The pressure at which the density of TaWSe2S2 (P3m1) reaches 8.938 g/cm³ within 0.040 g/cm³ is sought. It is determined by PBE+D3(BJ) calculations with GPAW. Only 0, 2, 4 and 6 GPa are supported as settings for new runs.

Starting at 0 GPa, the result is 8.431 g/cm³. It is known that pressure raises the density. With the current value too low, 4 GPa was therefore chosen next, and 8.957 g/cm³ was obtained. With this, 8.938 g/cm³ is matched within the tolerance after two runs, and the search is closed. From interpolation between the runs, about 3.86 GPa would give exactly 8.938 g/cm³.